# A search among crystals that contain vanadium for a chosen density

The task: among 13 crystals that contain vanadium, find one with a density of 11.16 g/cm³, within 0.20 g/cm³. Each candidate is calculated in turn with PBEsol in VASP 6.6.1. For every candidate, the mean atomic mass is known in advance:

```
candidate	structure	mean atomic mass (u)
VGaPb2O6	P4/mmm	63.11
Zr2Nb2VN5	R3m	48.92
HfV3Si4	Pm	55.46
TaNbVC3	P-6	60.14
ScV	CsCl type	47.95
Nb3V2CN4	Amm2	44.86
Ta3V3C2N	P3	81.52
V2Ru3MoSi3	Amm2	65.03
TiV3O8	Pm	27.39
V2FeCoNi6Pd6	I-42m	75.46
VCrMo2N4	P-6m2	43.86
VSi	Cmmm	39.51
V5CrSi2	P-4m2	45.36
```

A rule from earlier results applies to crystals that contain vanadium. Those with a higher mean atomic mass mostly have a higher density. So the mean atomic mass guides the choice.

The search begins with Nb3V2CN4. It gives 7.54 g/cm³. The value is below the target. Next is V2Ru3MoSi3, with a higher mean atomic mass of 65.03 u. It gives 8.01 g/cm³. This falls short. A higher mean atomic mass should help, so Ta3V3C2N is tried. Its mean atomic mass is 81.52 u, its result 11.27 g/cm³. The result matches 11.16 g/cm³ within the tolerance. The search among the crystals stops here.